We look for the biaxial strain in the (0001) plane at which TiSi4C5 (R3m) has a density of 3.461 g/cm³. A deviation of up to 0.010 g/cm³ is accepted. Each run is a PET-MAD-S 1.6+D3(BJ) calculation with UPET. The list of possible settings is fixed: -2, -1, 0, +1 and +2 %. Runs at other settings are not possible.

We start at 0 %. The result is 3.399 g/cm³. The last result is too low. The relevant physics is that stretching a crystal usually lowers its density. -2 % lies on the side this suggests. Its result is 3.519 g/cm³.

From a linear estimate, the target lies at about -1.0 %. We pick -1 %, the nearest available setting, and get 3.459 g/cm³. This value is close enough to the target of 3.461 g/cm³. The search took three runs.